Gallium-doped crystals that contain germanium: picking a crystal with the desired substitution energy

The task is to find, among 8 gallium-doped crystals that contain germanium, one whose substitution energy is 0.51 eV within 0.02 eV. The substitution energy comes from PBE calculations in GPAW, run for one candidate at a time. Here is the change in volume per atom of each candidate, taken from earlier calculations:

| candidate | crystal structure | defect | change in volume (%) |
|---|---|---|---|
| GeSiC2 | P-4m2 | Ga-doped, cell of 32 atoms | 0.5 |
| Si7Ge5 | Cm | Ga-doped, cell of 24 atoms | 0.3 |
| Ge7Sn | Pmm2 | Ga-doped, cell of 32 atoms | -1.4 |
| Si2Ge | P-3m1 | Ga-doped, cell of 24 atoms | 0.2 |
| W4Si7Ge | Amm2 | Ga-doped, cell of 24 atoms | 0.8 |
| SiGe2C | P3m1 | Ga-doped, cell of 36 atoms | -0.6 |
| Si3Ge | P3m1 | Ga-doped, cell of 36 atoms | 0.1 |
| Si11Ge | C2 | Ga-doped, cell of 36 atoms | 0.6 |

In earlier results for gallium-doped crystals that contain germanium, the change in volume per atom and the substitution energy mostly rise together. A larger change in volume per atom therefore points to a higher substitution energy, and that guides the choice.

Starting with Ga-doped Si2Ge, the calculated substitution energy is 0.48 eV. The last result lies below the target. Going to a larger change in volume per atom, the choice is Ga-doped Si7Ge5 with 0.3 %, giving 0.52 eV. This is close enough to 0.51 eV, and the search ends here after two runs.